Selecting from crystals that contain molybdenum by density

Target: a density of 4.15 g/cm³ ± 0.40 g/cm³, sought among 13 crystals that contain molybdenum. Each candidate is a separate PBE calculation in SIESTA 5.4.2. The table below gives the known mean atomic mass for every candidate.

```json
[
  {"candidate": "CrMoCN (Cm)", "mean atomic mass (u)": 43.5},
  {"candidate": "Zn2CoMo (P4/mmm)", "mean atomic mass (u)": 71.4},
  {"candidate": "CoNiIrMo (Pmmm)", "mean atomic mass (u)": 101.4},
  {"candidate": "Sr2CaMoO6 (I4/m)", "mean atomic mass (u)": 40.7},
  {"candidate": "WMoN2 (P3m1)", "mean atomic mass (u)": 77.0},
  {"candidate": "ZrTi2MoSi4 (C2/m)", "mean atomic mass (u)": 49.4},
  {"candidate": "CrMoN2 (P-3m1)", "mean atomic mass (u)": 44.0},
  {"candidate": "CrMo2N3 (R32)", "mean atomic mass (u)": 47.7},
  {"candidate": "MoO3 (P6/mmm)", "mean atomic mass (u)": 36.0},
  {"candidate": "VMo2N3 (P6_3/mmc)", "mean atomic mass (u)": 47.5},
  {"candidate": "Li2MoO4 (spinel)", "mean atomic mass (u)": 24.8},
  {"candidate": "MoC (zinc blende)", "mean atomic mass (u)": 54.0},
  {"candidate": "W6Mo (Fmmm)", "mean atomic mass (u)": 171.3}
]
```

Among crystals that contain molybdenum, a higher mean atomic mass has mostly gone with a higher density in earlier results. The search used this as a guide.

The search begins with CrMoCN, whose density comes out at 7.36 g/cm³. With the result too high, the next choice is Li2MoO4, which has a lower mean atomic mass (24.8 u). The calculation gives 3.71 g/cm³. Taking the last two results as points on a straight line places the target at a mean atomic mass near 27.1 u. With 36.0 u, MoO3 is the nearest remaining candidate. It gives 3.91 g/cm³. The search ends with this crystal, whose result is within the tolerance.